Goal: find the biaxial strain in the (001) plane at which the density of MnCo2Si (Heusler) reaches 7.599 g/cm³, within 0.010 g/cm³. Calculated with PET-OMat-S in UPET. We can compute at -2.4, -1.2, 0, +1.2 and +2.4 % and at no other settings.

First run at 0 %: 7.476 g/cm³. The result is too low. From physics, stretching a crystal usually lowers its density. So the search goes to −2.4 %. It gives 7.598 g/cm³. The result is within the tolerance. The search is finished after two runs.